### A search for a wanted formation energy among crystals that contain aluminium

There are 10 crystals that contain aluminium to choose from. The aim is a formation energy of -3.0079 eV/atom, within 0.1000 eV/atom. Candidates are calculated one after the other with r2SCAN in VASP. We already have the volume per atom of each candidate from earlier calculations. The values are as follows.

```
candidate      structure  volume per atom (Å³)
Sc6AlIn3N10         Amm2                 11.59
Mg2AlAgS4           Aem2                 21.94
TiNbAl2Ru4          R-3m                 14.23
Al2Ga3SbAs3N3       P31m                 17.39
ScAl2GaO6           Pmma                  9.34
AlGaO3               R3c                  9.07
AlIn2P3               Cc                 23.78
Al4CoPtRh2          Cmmm                 13.13
NbAlO4             I-4m2                 11.40
Al2InAsP2          I-4m2                 22.89
```

We use a rule from earlier results for crystals that contain aluminium. In these crystals, the formation energy mostly rises with the volume per atom. So a larger volume per atom points to a higher formation energy.

1. The search begins with TiNbAl2Ru4, which gives -0.8068 eV/atom.
2. The value lies above the target. So the next candidate should have a smaller volume per atom. We take ScAl2GaO6, whose volume per atom is 9.34 Å³. The result is -3.0431 eV/atom.

This crystal meets the target within the tolerance. No further candidates are needed.